### Finding the strain along [100] under uniaxial stress that gives SiGeO4 (Cmmm) a chosen maximum zone-centre phonon frequency without LO shift

At what strain along [100] under uniaxial stress does the maximum zone-centre phonon frequency without LO shift of SiGeO4 (Cmmm) reach 858.29 cm⁻¹, to within 2.00 cm⁻¹? We answer this with calculations using PBE in Quantum ESPRESSO. Only the settings -2, -1, 0, +1 and +2 % are open to calculation, and no values in between can be tried.

At 0 %, the starting point, the result is 847.33 cm⁻¹. This is too low, and a single run does not tell us which way to go. A second run at +2 % gives 833.64 cm⁻¹. By a straight-line estimate from the two latest runs, we need about -1.6 %. The closest setting is -2 %, which gives 869.23 cm⁻¹. A linear estimate from the last two runs puts the target near -0.8 %. The nearest setting we can use is -1 %, and it gives 857.11 cm⁻¹. We have our answer: -1 %, giving 857.11 cm⁻¹. It took four runs to get there.

For reference, every run from the steps above is collected in the following table, in the order in which it was made.

```
strain (%)	max. phonon at Γ, no LO shift (cm⁻¹)
0	847.33
2	833.64
-2	869.23
-1	857.11
```